Finding the biaxial strain in the (100) plane that gives Ga2SbAs (P-4m2) a chosen density

Here the task is to find the biaxial strain in the (100) plane that brings the density of Ga2SbAs (P-4m2) to 5.337 g/cm³, with a tolerance of 0.010 g/cm³. The runs are done with PBEsol in VASP 6.6.1. The runs I have available cover -1.6, -0.8, 0, +0.8 and +1.6 % and nothing in between.

My first calculation is at 0 %. It gives 5.458 g/cm³.
So far the result is too high, and I know that stretching a crystal usually lowers its density. That points me to +0.8 %. It gives 5.397 g/cm³.
From a straight line through the two latest points I estimate about +1.59 %. So I run at +1.6 %, the nearest setting available, and find 5.334 g/cm³.
That meets the target 5.337 g/cm³ within the tolerance, and I stop.